This section determines the pressure at which the volume per atom of ZnSO4 (F-43m) equals 18.5 Å³ to within 0.1 Å³, using PBEsol calculations in VASP. Within the present scheme, calculations are possible exclusively at 0, 1.5, 3, 4.5 and 6 GPa.

The initial run is made at 0 GPa and yields 19.7 Å³. The current value is too high. It is known that pressure lowers the volume per atom. The search therefore moves to 3 GPa, which yields 19.0 Å³. From a linear estimate based on the last two runs, the target lies at about 5.1 GPa. The next run is therefore made at 4.5 GPa, the nearest available setting, and gives 18.7 Å³. The straight line through the two most recent results meets the target at roughly 5.5 GPa. At 6 GPa, the nearest setting that can be used, the calculation gives 18.4 Å³. The target, 18.5 Å³, is thus reached within the tolerance after four runs.

The runs described above are listed below in the order in which they were performed.

| pressure (GPa) | volume per atom (Å³) |
|---|---|
| 0 | 19.7 |
| 3 | 19.0 |
| 4.5 | 18.7 |
| 6 | 18.4 |